This study searches 10 crystals that contain zirconium for an elastic constant C13 of 113.7 GPa within 5.0 GPa. Each candidate is evaluated in turn with PET-OMAD-S as implemented in UPET.

Earlier calculations provide the formation energy for every candidate, as summarised in the following table.

```json
[
  {"candidate": "ZrHf4C5", "structure": "R-3m", "formation energy (eV/atom)": -0.995},
  {"candidate": "ZrMoN2", "structure": "P3m1", "formation energy (eV/atom)": -1.017},
  {"candidate": "ZrTa3Nb4N8", "structure": "P3m1", "formation energy (eV/atom)": -1.392},
  {"candidate": "Zr3MoN4", "structure": "P-6m2", "formation energy (eV/atom)": -1.519},
  {"candidate": "MgZrOs2C4", "structure": "P4mm", "formation energy (eV/atom)": 0.369},
  {"candidate": "ZrAgTeSe", "structure": "R3m", "formation energy (eV/atom)": -0.612},
  {"candidate": "ZrSn3S8", "structure": "R-3m", "formation energy (eV/atom)": -0.678},
  {"candidate": "Zr3Hf2VN6", "structure": "P3m1", "formation energy (eV/atom)": -1.754},
  {"candidate": "Zr3Ge3N8", "structure": "R-3m", "formation energy (eV/atom)": -0.753},
  {"candidate": "Zr3Sn3N8", "structure": "P-6", "formation energy (eV/atom)": -0.630}
]
```

Previous results for crystals that contain zirconium reveal an inverse correlation: those with a higher formation energy mostly exhibit a lower elastic constant C13. This informs the order of evaluation.

For the first candidate, Zr3MoN4, the calculated elastic constant C13 is 174.6 GPa.

Since the result lies above the target, the next candidate should have a higher formation energy. The choice is ZrHf4C5 (-0.995 eV/atom), giving 137.9 GPa.

The last two results, joined by a straight line, point to a formation energy of about -0.649 eV/atom. Among the candidates left, Zr3Sn3N8 is nearest, with -0.630 eV/atom, and gives 72.3 GPa.

A straight line through the last two results places the target at a formation energy of about -0.860 eV/atom. Of the remaining candidates, Zr3Ge3N8 (-0.753 eV/atom) comes closest and gives 115.2 GPa.

Agreement with 113.7 GPa is achieved within the tolerance, identifying this crystal as the one sought.